The question to be answered is at which biaxial strain in the (0001) plane the band gap of GaAlN2 (P3m1) reaches 3.038 eV, within 0.040 eV. It is answered by calculations with r2SCAN in the unnamed code. The crystal structures had been relaxed with PBEsol before these calculations were made. It is assumed that runs are possible at -3, -1.5, 0, +1.5 and +3 % and at no other settings.

First, the calculation is carried out at 0 %. The result is 3.214 eV. This is too high, and from a single run the direction of the next step cannot be known. A second run is therefore made at +1.5 %, giving 3.132 eV. From a linear estimate based on the last two results, the target should be reached near +3.2 %. The run is therefore made at +3 %, the closest setting available, and 2.913 eV is obtained. The target 3.038 eV lies between the results for the neighbouring settings +1.5 % and +3 %, but neither result falls within the tolerance. The closest is obtained with +1.5 %, namely 3.132 eV. A straight line between the two results reaches the target at about +2.1 %.